## Tuning the mean nearest-neighbour distance of Si4Ge4SnC (R3m) by pressure

I look for the pressure that gives Si4Ge4SnC (R3m) a mean nearest-neighbour distance of 2.3068 Å, within 0.0020 Å. Method: PET-MAD-S 1.6, run in UPET 0.3.1. Only 0, 1, 2 and 4 GPa can be computed, so I stay with those.

I begin with 4 GPa and get 2.2899 Å. So far the result is too low. I know that pressure usually brings the atoms closer together. That points to 1 GPa, and there I got 2.3141 Å. The last two points, joined by a straight line, put the target near 1.9 GPa. Closest available: 2 GPa. It gives 2.3056 Å. That is within the tolerance, so I stop here.